Which biaxial strain in the (0001) plane yields a mean nearest-neighbour distance of 3.825 Å (within 0.005 Å) for Ca7La (P-6m2)? We answer with r2SCAN calculations in VASP. Runs are possible at -3, -2, -1 and 0 %, and at no other setting.

We start at 0 % and obtain 3.891 Å. We know that stretching a crystal usually moves its atoms apart. With the current value too high, this points to -1 %, which yields 3.858 Å. A linear estimate puts the target at about -2.0 %. The closest available setting is -2 %, which yields 3.822 Å. That is close enough to the target 3.825 Å, and the search ends. It takes three runs in total.

The table lists every run described above, in the order in which we make them.

```
strain (%)  mean nearest-neighbour distance (Å)
0                                         3.891
-1                                        3.858
-2                                        3.822
```